Which of 8 crystals of space group R32 has a volume per atom of 9.480 Å³, within 0.400 Å³? The volume per atom is calculated with SevenNet-l3i5+D3(BJ) in SevenNet, one candidate at a time.

The table lists the known mean atomic mass for each candidate.

```
candidate   mean atomic mass (u)
NaLiTa2Se6                 86.57
LaScAl2O6                  33.38
ZrAl2PbO6                  44.84
NaLiTa2S6                  58.42
YSc2TiO6                   32.27
NaLiTa2O6                  48.78
CO2                        14.67
SrSnBi2O6                  72.03
```

For crystals of space group R32, earlier results link a higher mean atomic mass to a larger volume per atom in most cases, which helps pick the next candidate.

1. For LaScAl2O6, the first candidate, the volume per atom comes out as 10.266 Å³.
2. The last result is too high. A lower mean atomic mass points to YSc2TiO6 (32.27 u), which gives 12.124 Å³.
3. YSc2TiO6 breaks the rule of thumb by moving away from the target. The mean atomic mass is not the only factor. The search continues from here. Since the value is too high, CO2 is tried next for its lower mean atomic mass of 14.67 u. It gives 9.217 Å³.

This crystal meets the target of 9.480 Å³, and the search ends after three runs.